## Screening films with (110) faces by electron affinity

Which of 11 films with (110) faces has an electron affinity of 3.32 eV, within 0.10 eV? We answer this by calculating the electron affinity with LAK in VASP, one candidate after the other. The geometries used here come from an earlier relaxation with PBEsol.

For each candidate, the band gap is already available from earlier calculations. The values are as follows.

| candidate | crystal structure | film | band gap (eV) |
|---|---|---|---|
| BN(110) | zinc blende | 5.1 Å | 3.42 |
| NaC(110) | I4_1/acd | 7.1 Å | 3.72 |
| RbCl(110) | CsCl type | 11.0 Å | 5.13 |
| PbSnS2(110) | P4/mmm | 11.8 Å | 1.34 |
| ScInN2(110) | P4/mmm | 11.4 Å | 0.69 |
| Hg2SeS(110) | – | 9 Å, S at the surface | 0.89 |
| CdS(110) | – | 10 Å, S at the surface | 2.25 |
| In2SbAs(110) | – | 9 Å, Sb at the surface | 0.99 |
| SiSn(110) | zinc blende | 8.5 Å, H-capped | 1.75 |
| Si4AsN3O2(110) | – | 9 Å, As at the surface | 1.11 |
| CaTe(110) | rock salt | 11.1 Å | 1.70 |

For films with (110) faces, earlier results suggest that the electron affinity is mostly smaller when the band gap is larger. The choice of candidates follows this trend.

First up is Hg2SeS(110), with a result of 4.85 eV.

The target lies below this result, so the search continues with BN(110), which has a larger band gap of 3.42 eV. It yields 3.35 eV.

This crystal therefore meets the target of 3.32 eV, and the search is complete after two runs.